## The minimum optical phonon frequency of elemental crystals and the search for a target value

This search looked for a crystal among 10 elemental crystals with a minimum optical phonon frequency of 841 cm⁻¹, within 6 cm⁻¹. The minimum optical phonon frequency was computed one candidate at a time, with optB88-vdW in CP2K 2026.2.

The table below lists the mean nearest-neighbour distance of each candidate, taken from earlier calculations.

```
candidate,mean nearest-neighbour distance (Å)
Ti (hcp),2.87
Os (hcp),2.69
Zr (hcp),3.20
Al (hcp),2.86
Ge (P6_3/mmc),2.50
C (Fmmm),1.42
Hf (hcp),3.13
Ru (hcp),2.67
Re (hcp),2.75
Au (hcp),2.91
```

Among elemental crystals, a larger mean nearest-neighbour distance had mostly come with a lower minimum optical phonon frequency in earlier results, so this trend was followed when picking candidates.

First, Zr was calculated, giving a minimum optical phonon frequency of 62 cm⁻¹. The value was too low. The next candidate therefore had a smaller mean nearest-neighbour distance: C, with 1.42 Å, which gave 845 cm⁻¹. The result was within the tolerance, so this crystal was the one looked for.